Goal: find the biaxial strain in the (110) plane that gives AlN (rock salt) a maximum zone-centre phonon frequency without LO shift of 667.16 cm⁻¹, to within 10.00 cm⁻¹. Method: r2SCAN in VASP 6.6.1. Only -4.5, -3, -1.5 and 0 % can be used as settings.

We start at 0 %. The result is 474.95 cm⁻¹.

As the first run was made at an end of the range and fell short, there is just one direction left to explore. Trying -1.5 % gives 538.01 cm⁻¹.

From the last two runs, a linear estimate gives about -4.6 %. The closest setting we can use is -4.5 %. This gives 670.18 cm⁻¹.

The result lies within the tolerance, so the search is over.